Target elastic constant C12 of C (diamond) and the pressure that yields it

The aim is to find the pressure that brings the elastic constant C12 of C (diamond) to 168 GPa, within 2 GPa. We answer this with PBEsol in Quantum ESPRESSO 7.5. The available settings are limited to 0, 4, 8 and 12 GPa.

At 0 GPa, the first calculation yields 140 GPa. The result at the extreme setting lies below the target, which leaves settings on a single side. Of these, 4 GPa is the next to run, and it returns 151 GPa.

A straight line through the last two runs reaches the target at about 10.2 GPa. The nearest available setting is 12 GPa, which gives 174 GPa. Between 4 GPa and 12 GPa, where the target lies, we try 8 GPa and obtain 163 GPa. The target of 168 GPa falls between the results of the adjacent settings 8 GPa and 12 GPa. Both miss the tolerance, so the search finds no suitable setting. The best of the two is 8 GPa, which gives 163 GPa, and a straight line between the results meets the target at about 9.8 GPa.